Tuning the density of Zr4GeSb7 (Pm) by biaxial strain in the (001) plane

Goal: find the biaxial strain in the (001) plane at which Zr4GeSb7 (Pm) has a density of 7.588 g/cm³, within 0.020 g/cm³. We use r2SCAN calculations in VASP 6.6.1. The data set covers -1.6, -0.8, 0, +0.8 and +1.6 % and no other settings.

The search begins at +1.6 %, with a result of 7.411 g/cm³. The value so far is too low. Since stretching a crystal usually lowers its density, the next run uses 0 %. It gives 7.585 g/cm³. This is within the tolerance. The search ends here.